For Sn4Se3S5 (P3m1), the biaxial strain in the (0001) plane is changed until the band gap is 0.25 eV, within 0.01 eV. All runs are done with PBE+D3(BJ) in SIESTA. Only the values -1.5, -1, -0.5 and 0 % can be sampled in the calculations.

At 0 %, the first run gives 0.37 eV. Run one used the outermost setting, and the value came out too high. The remaining settings are all on one side. The search moved to -1 %. This run gave 0.30 eV. From a straight line through the last two points, the target lies at about -1.71 %. The run at -1.5 % gives 0.25 eV. With 0.25 eV at -1.5 %, the target of 0.25 eV is met. In total, three runs were made.